Target band gap among crystals of three elements

We want to find, among 10 crystals of three elements, one with a band gap of 1.117 eV, give or take 0.100 eV. Candidates are calculated one after another with revTPSS in VASP. Before these calculations, all structures had been relaxed using PBEsol. For every candidate, the mean atomic mass is known in advance and is listed below.

| candidate | mean atomic mass (u) |
|---|---|
| In2AsP (P-4m2) | 83.88 |
| Cd2TeSe (R3m) | 107.85 |
| SiGeO4 (C222_1) | 27.45 |
| AlNi6Pt (P4/mmm) | 71.78 |
| Al2CoNi (P4/mmm) | 42.90 |
| HfTiO4 (P-4m2) | 48.39 |
| Zr4Si7Ge (C2) | 52.84 |
| Co3Pt2Re3 (P-6m2) | 140.70 |
| Hf4WC5 (R-3m) | 95.79 |
| MgZn2O3 (Imm2) | 33.84 |

Among crystals of three elements, a higher mean atomic mass has mostly gone with a smaller band gap in earlier results. We use this to choose the next candidate. For AlNi6Pt, the first candidate, the calculated band gap is 0.000 eV. The value falls short of the target, which points to a lower mean atomic mass. The next candidate is Al2CoNi, with 42.90 u, giving 0.000 eV. The result is too low. Choosing a lower mean atomic mass, we take SiGeO4, whose mean atomic mass is 27.45 u, and get 4.628 eV. From a straight line through the last two results, the mean atomic mass we want is about 39.17 u. The nearest remaining candidate is MgZn2O3 (33.84 u), giving 1.411 eV. Outcome: no match. The mean atomic mass being sought should lie between 33.84 u and 42.90 u, judging by the results and the rule behind the search, yet no untried candidate has a mean atomic mass in that interval. The best we managed was 1.411 eV, for MgZn2O3.